At what biaxial strain in the (001) plane does the maximum zone-centre phonon frequency without LO shift of BaS (rock salt) reach 160.0 cm⁻¹, within 0.9 cm⁻¹? Calculations with PBE+D3(BJ) in SIESTA 5.4.2 answer this question. The settings open to calculation are 0, +0.8, +1.6 and +2.4 %.

We begin at 0 %. The result is 151.7 cm⁻¹. With the first run at the edge of the range and its value too low, one side of the range is closed. The next run is at +0.8 %. Its value is 157.1 cm⁻¹.

A linear estimate from the last two runs puts the target near +1.23 %. We run at +1.6 %, the closest available setting, and obtain 161.7 cm⁻¹. The search ends without a setting that meets the tolerance. The target of 160.0 cm⁻¹ is bracketed by the results for +0.8 % and +1.6 %, which are neighbours. Of these, +1.6 % comes closest, with 161.7 cm⁻¹. Between the two results, a straight line meets the target near +1.30 %.